# Which of the crystals with the rock-salt structure has the wanted elastic constant C12

Task: among 9 crystals with the rock-salt structure, find one with an elastic constant C12 of 124 GPa, within 5 GPa. Each candidate is calculated in turn with PBE+SOC in the unnamed plane-wave code.

The volume per atom of every candidate is known from earlier calculations. Here they are.

```
candidate  volume per atom (Å³)
TlCl                       34.5
NbN                        10.8
TlBr                       38.5
HfC                        12.5
ScN                        11.5
NbC                        11.3
TlI                        44.7
HfN                        11.7
TiC                        10.2
```

Earlier results for crystals with the rock-salt structure help here. In these, the elastic constant C12 is mostly lower when the volume per atom is larger.

The first candidate is HfC. Its elastic constant C12 comes out as 102 GPa.

Too low. Next is TiC, whose volume per atom is smaller (10.2 Å³). The result is 121 GPa.

This crystal matches the target. The search ends.